Which of the crystals that contain hafnium has the wanted formation energy

Task: among 10 crystals that contain hafnium, find one with a formation energy of −1.98 eV/atom, within 0.10 eV/atom. Each candidate is calculated in turn with PBE in CP2K. Earlier calculations provide the mean nearest-neighbour distance. The table shows it for each candidate.

| candidate | mean nearest-neighbour distance (Å) |
|---|---|
| ZrHfTi2Si4 (Pmmm) | 2.691 |
| Zr4HfN5 (C2/m) | 2.268 |
| HfPbO3 (I4/m) | 2.018 |
| ZrHfTi2O8 (Pm) | 1.897 |
| HfSn3O8 (Cmmm) | 2.090 |
| HfTiAsC (P4/mmm) | 2.410 |
| HfTiSi2 (Cmmm) | 2.637 |
| HfVMn (Imma) | 2.634 |
| HfSiGeSnO8 (Pmmm) | 1.951 |
| HfSiO4 (P-3m1) | 1.744 |

Earlier results for crystals that contain hafnium show that a larger mean nearest-neighbour distance mostly goes with a higher formation energy. We use this to choose.

We begin with ZrHfTi2Si4 and get −0.50 eV/atom.

Above the target. The next candidate, Zr4HfN5, has a smaller mean nearest-neighbour distance of 2.268 Å. It gives −1.83 eV/atom.

That is too high. So a crystal with a smaller mean nearest-neighbour distance is next: HfPbO3, with 2.018 Å. It gives −2.57 eV/atom.

The result is below the target. We pick a crystal with a larger mean nearest-neighbour distance. This is HfSn3O8, at 2.090 Å. It gives −1.94 eV/atom.

This is the crystal we were looking for.